The task is to determine the pressure that brings the volume per atom of Cs2SnI5Cl (I4mm) to 42.290 Å³, allowing a deviation of 0.500 Å³. Each run is a PBE calculation in VASP 6.6.1. Consider only 0, 1, 2 and 4 GPa, since runs at any other setting are not possible here.

At 4 GPa, the calculation yields 36.574 Å³. The current result is too low. It is known that pressure lowers the volume per atom. The search therefore moves to 2 GPa, which gives 39.745 Å³. A straight line through the last two runs reaches the target at about 0.4 GPa. The nearest available setting is 0 GPa, which gives 46.916 Å³. The line through the two most recent results meets the target at roughly 1.3 GPa. Rounded to an available setting, this is 1 GPa, giving 42.383 Å³. The value is accepted. In total, four runs were made.

All runs are tabulated below in the order performed.

| pressure (GPa) | volume per atom (Å³) |
|---|---|
| 4 | 36.574 |
| 2 | 39.745 |
| 0 | 46.916 |
| 1 | 42.383 |